Biaxial strain in the (001) plane as a means of setting the volume per atom of CdP2 (Pna2_1)

At which biaxial strain in the (001) plane does the volume per atom of CdP2 (Pna2_1) attain 23.963 Å³, within a tolerance of 0.060 Å³? This question is addressed by r2SCAN calculations in the unnamed code. The set of settings at which runs were possible comprises -2.4, -1.2, 0, +1.2 and +2.4 % and no others.

An initial calculation at -2.4 % yields 22.828 Å³. The value obtained so far is too low. Since stretching a crystal usually gives it more volume, the next run used 0 %, which gave 23.387 Å³. A linear estimate from the last two runs gives about +2.5 %. The nearest setting that can be used is +2.4 %, yielding 23.941 Å³. This meets the target: at +2.4 %, the value is 23.941 Å³, after three runs in total.